At which share of Te replaced by S does the lattice parameter a of CdTe (rock salt) reach 5.87 Å, within 0.03 Å? Calculations with PET-OMat-S in UPET answer this question. Calculations can only be run at 0, 25, 50, 75 and 100 %.

The first run, at 100 %, gives 5.50 Å.
A value that is too low, from a first run at an extreme setting, leaves settings on one side only. Next in line was 50 %, which gave 5.86 Å.
Since the result falls within the tolerance of the target, the search ends.